The task is to find out at which biaxial strain in the (100) plane the mean nearest-neighbour distance of AgInTe2 (P-42_1m) equals 2.8648 Å, within 0.0010 Å, using calculations with r2SCAN in VASP. One practical point before we go on: calculations can be done only at 0, +1.5, +3 and +4.5 %.

Our first run is at 0 %. It gives 2.8815 Å. Here is what we know so far: the first run used the end of the range, and its value is too high. The remaining settings all lie on one side of it. Trying +3 % next, we get 2.8653 Å. This result is within the tolerance, and we are done after two runs.